### The uniaxial stress of AgGaS2 (I-42d) as a function of strain along [001] under uniaxial stress

A series of WC calculations in SIESTA was undertaken to establish the strain along [001] under uniaxial stress at which the uniaxial stress of AgGaS2 (I-42d) lies within 0.04 GPa of -0.34 GPa. The runs are restricted to -1.5, -0.75, +0.75 and +1.5 %, and no other settings are available.

The initial run was made at -0.75 % and produced -0.21 GPa.

The value obtained so far is too high. Since more stretching needs more tensile stress, the next run was made at -1.5 %, which gives -0.42 GPa.

Between the neighbouring settings -1.5 % and -0.75 % the result passes the target of -0.34 GPa, yet neither setting lies within the tolerance. The nearest result is that of -1.5 %, namely -0.42 GPa. Interpolating linearly, the target would be reached at roughly -1.21 %.